# Identifying a crystal with a specified effective electron mass among crystals of three elements

The aim of this search is to find which of 9 crystals of three elements has an effective electron mass of 2.04 mₑ, within 0.02 mₑ. The effective electron mass is calculated for one candidate at a time with PBE in the unnamed code.

For each candidate, the band gap has been determined in earlier calculations. These values are as follows.

```json
[
  {"candidate": "AlGa2N3", "structure": "C2/m", "band gap (eV)": 0.739},
  {"candidate": "Na3LiO2", "structure": "Ibam", "band gap (eV)": 0.823},
  {"candidate": "Al5BiSb4", "structure": "I-4m2", "band gap (eV)": 0.862},
  {"candidate": "TiWO5", "structure": "Pmn2_1", "band gap (eV)": 1.234},
  {"candidate": "Na3CuI4", "structure": "R-3m", "band gap (eV)": 1.749},
  {"candidate": "HfGeO4", "structure": "P2_1/c", "band gap (eV)": 2.378},
  {"candidate": "Lu2Ge2O5", "structure": "P-3m1", "band gap (eV)": 0.717},
  {"candidate": "BaTiO3", "structure": "P6_3/mmc", "band gap (eV)": 1.833},
  {"candidate": "YNbO4", "structure": "P2_1", "band gap (eV)": 2.909}
]
```

The choice among the candidates draws on earlier results for crystals of three elements, in which those with a larger band gap mostly also have a larger effective electron mass. The search started from HfGeO4, for which the calculated effective electron mass is 0.40 mₑ. The result lies below the target. Accordingly, YNbO4 was selected, whose band gap of 2.909 eV is larger. Its calculation yielded 2.04 mₑ. The result matches the target of 2.04 mₑ, so this is the crystal that was looked for.